# Matching a wanted band gap within a set of crystals of space group P6_3mc

Among 13 crystals of space group P6_3mc, we look for one with a band gap of 3.9 eV, to within 0.1 eV. Calculations use PBEsol in GPAW, one candidate per run.

The candidates and their formation energy, as found in earlier calculations, are these:

| candidate | formation energy (eV/atom) |
|---|---|
| Na2LiSb | −0.444 |
| KSnAs | −0.393 |
| MgZnSe2 | −0.921 |
| KHgSb | −0.296 |
| CeAuSn | −0.722 |
| TiSnO4 | −2.148 |
| SiPb6O8 | −1.460 |
| Cd4HgS5 | −0.556 |
| CeAgSn | −0.490 |
| RbSnAs | −0.378 |
| CeCuSn | −0.461 |
| CaAlAsO | −1.857 |
| CaAlSbO | −1.623 |

For crystals of space group P6_3mc, earlier results show that the band gap is mostly smaller where the formation energy is higher. We let this guide the search.

The first candidate is SiPb6O8, with a band gap of 2.3 eV. Because the result is too low, CaAlAsO is calculated next. Its formation energy of −1.857 eV/atom is lower, and it yields 2.0 eV. This step, to CaAlAsO, went against the expected trend and away from the target. So the formation energy is only part of the picture, and the search continues. Because the result is too low, TiSnO4 is calculated next. Its formation energy of −2.148 eV/atom is lower, and it yields 3.9 eV. The value is within the tolerance, so the search ends with this crystal after three runs.